Which strain along [001] under uniaxial stress gives ZrHf2TiO8 (Pm) an effective electron mass of 1.189 mₑ, within 0.006 mₑ? Calculations with PBEsol in SIESTA 5.4.2 will tell us. Here the choice is fixed in advance: a run is possible at 0, +1, +2 and +3 % and at no other setting.

Starting with +2 %, the result is 1.216 mₑ. Higher than we want. A single run can't show the direction, so we take +3 % next and get 1.259 mₑ. A linear estimate from the last two runs points to about +1.4 %. Taking the nearest available setting, +1 %, we get 1.201 mₑ. Still short of the target after that step, so the next run goes further, to 0 %. It gives 1.171 mₑ. Between 0 % and +1 % the result crosses 1.189 mₑ, but those are neighbouring settings and neither lands within the tolerance. We stop here. The best we have is +1 %, giving 1.201 mₑ, and a linear estimate puts the crossing at about +0.6 %.